Change in volume per atom among point defects in crystals that contain oxygen

The question: which of 16 point defects in crystals that contain oxygen has a change in volume per atom of 4.0 %, within 0.2 %? The change in volume per atom is calculated with PET-OMat-S in UPET 0.3.1, for one candidate at a time. The table shows the distance to the site's neighbours for every candidate, taken from earlier calculations.

| candidate | crystal structure | defect | mean distance to neighbours (Å) |
|---|---|---|---|
| ScZnAlO4 | R3m | Cu-doped, −3% biaxial strain in the (0001) plane, cell of 28 atoms | 1.97 |
| Ta2O5 | Cmmm | Cr-doped, cell of 28 atoms | 1.90 |
| LuAlO3 | R3m | Ti-doped, cell of 35 atoms | 2.05 |
| Sc2O3 | C2/m | Cd-doped, cell of 45 atoms | 2.31 |
| AlAgSiO4 | I-4 | Sn-doped, cell of 35 atoms | 2.06 |
| Ge2SnO6 | C2/c | V-doped, cell of 36 atoms | 1.99 |
| Ba2LaNbO6 | C2/m | 16.7% F | 2.38 |
| CsAlO2 | Fd-3m | Zn-doped, cell of 32 atoms | 1.95 |
| BaTiB2O6 | R-3 | Sb-doped, cell of 40 atoms | 2.01 |
| Ba2NaOsO6 | Fm-3m | Cs-doped, cell of 40 atoms | 3.08 |
| KIO3 | P1 | 12.5% Si | 1.59 |
| NaNbO3 | R3c | P-doped, cell of 30 atoms | 2.44 |
| GeO2 | Pbcn | Cu-doped, cell of 24 atoms | 1.98 |
| MgO | rock salt | Pb-doped, cell of 54 atoms | 2.36 |
| Li4TiO4 | Cmcm | Sb-doped, cell of 36 atoms | 1.98 |
| MnCdO2 | R-3m | Bi-doped, cell of 28 atoms | 2.38 |

In point defects in crystals that contain oxygen, distance to the site's neighbours and change in volume per atom mostly move together. Those with a larger distance to the site's neighbours tend to have a larger change in volume per atom. We choose with this in mind.

P-doped NaNbO3 comes first. Its change in volume per atom is 4.6 %. That is too high. So we pick a crystal with a smaller distance to the site's neighbours: Pb-doped MgO, whose distance to the site's neighbours is 2.36 Å. It gives 3.9 %. That matches 4.0 %. The search ends after two runs.